### Screening crystals that contain hafnium by formation energy

We set out to find which of 10 crystals that contain hafnium has a formation energy of -0.86 eV/atom, within 0.04 eV/atom, calculating the formation energy with PBEsol in VASP 6.6.1 for one candidate at a time.

For each of the candidates, the mean nearest-neighbour distance is available from previous calculations, as shown below.

| candidate | structure | mean nearest-neighbour distance (Å) |
|---|---|---|
| HfTa3B8 | P6/mmm | 2.0001 |
| SrHfZn4Sb4 | P2/m | 2.7640 |
| HfMoSiC | R3m | 2.2768 |
| CaHfMn4Si4 | C2/m | 2.4169 |
| HfNiSi4 | R-3m | 2.3694 |
| ZrHfMo2Si4 | Pmm2 | 2.5999 |
| Hf3Ge3N8 | P-6 | 1.9020 |
| KLuHf2Se6 | Amm2 | 2.6847 |
| ZrHfO4 | Pmmm | 2.0825 |
| HfTi3ZnAu | Cm | 2.7643 |

The selection was guided by the trend seen earlier for crystals that contain hafnium, in which a larger mean nearest-neighbour distance mostly comes with a higher formation energy.

1. Our starting point was ZrHfMo2Si4, for which the calculation gave -0.39 eV/atom.
2. The result was too high. We therefore chose a candidate with a smaller mean nearest-neighbour distance, CaHfMn4Si4 with 2.4169 Å, and obtained -0.51 eV/atom.
3. That was higher than wanted, so the search continued with HfMoSiC, which has a smaller mean nearest-neighbour distance at 2.2768 Å. Its result was -0.45 eV/atom.
4. The value for HfMoSiC went the wrong way, contrary to the rule we had assumed, so other influences besides the mean nearest-neighbour distance must play a part. We kept searching. With the value above the target, we moved to HfTa3B8, whose mean nearest-neighbour distance of 2.0001 Å is smaller, and found -0.81 eV/atom.
5. Drawing a straight line through the two most recent results points to a mean nearest-neighbour distance of roughly 1.9617 Å. Among the candidates left, Hf3Ge3N8 lies closest, at 1.9020 Å, and its calculation returned -0.83 eV/atom.

The search therefore stopped with this crystal as the one being looked for.